Our aim is a crystal with a Young's modulus of 60.72 GPa, within 6.00 GPa, among 10 crystals that contain scandium. We calculate candidates one after the other with SevenNet-0 in SevenNet 0.13.0. The table shows the volume per atom of every candidate, taken from earlier calculations.

```
candidate  structure  volume per atom (Å³)
Sc7GaN8         Pmm2                 14.34
ScInN2        P4/nmm                 12.22
ScFeBi2O6         R3                 13.45
Sc2ZnO4       spinel                 12.28
YSc2In2N5       Immm                 12.82
ScInN2          C2/m                 12.26
YSc2InO6          Cm                 13.48
DyScTe2         R-3m                 27.35
YScTaNbO8         P2                 12.65
ScHf2C3        P-3m1                 12.75
```

Among crystals that contain scandium, a larger volume per atom mostly goes with a lower Young's modulus, according to earlier results. The search uses this to pick candidates.

The search begins with YSc2InO6. Its Young's modulus is 84.48 GPa.

The result is too high, so we move to a crystal with a larger volume per atom: Sc7GaN8, with 14.34 Å³. It gives 134.02 GPa.

Against the rule of thumb, Sc7GaN8 takes us further from the target. The volume per atom is clearly not all that counts, and we go on. To bring the value down, we take DyScTe2, a crystal with a larger volume per atom of 27.35 Å³. The result is 56.91 GPa.

With this result the crystal matches 60.72 GPa, and the search stops after three runs.